Among 10 crystals of two elements, a crystal with a phonon-limited resistivity at 300 K of 17.0 μΩ cm, within 0.6 μΩ cm, is sought. Candidates are calculated one after the other with PBEsol in the unnamed code. For each candidate, the Drude plasma energy has been determined in earlier calculations. These values are collected in the table below.

<table>
<tr><th>candidate</th><th>structure</th><th>Drude plasma energy (eV)</th></tr>
<tr><td>SrGa2</td><td>P6/mmm</td><td>3.9</td></tr>
<tr><td>ZrIr3</td><td>Cu3Au type</td><td>6.2</td></tr>
<tr><td>PtSb</td><td>NiAs type</td><td>6.5</td></tr>
<tr><td>Al3Ag</td><td>P4/mmm</td><td>9.4</td></tr>
<tr><td>NiCu2</td><td>I4/mmm</td><td>6.3</td></tr>
<tr><td>Nb3Cu2</td><td>I4/mmm</td><td>5.1</td></tr>
<tr><td>RhO2</td><td>rutile</td><td>3.7</td></tr>
<tr><td>TiSi2</td><td>Cmcm</td><td>3.4</td></tr>
<tr><td>WMo</td><td>P2_1/m</td><td>8.1</td></tr>
<tr><td>AgAu5</td><td>R32</td><td>8.1</td></tr>
</table>

Among crystals of two elements, a higher Drude plasma energy has mostly been found together with a lower phonon-limited resistivity at 300 K in earlier results. The choice of the next candidate is guided by this.

A first calculation was made for Al3Ag, giving 4.4 μΩ cm. To bring the result up, a candidate with a lower Drude plasma energy is needed. The next calculation is for PtSb, with a Drude plasma energy of 6.5 eV, and gives 17.0 μΩ cm. The result matches the target, 17.0 μΩ cm, and this crystal is accepted. The search is completed after two runs.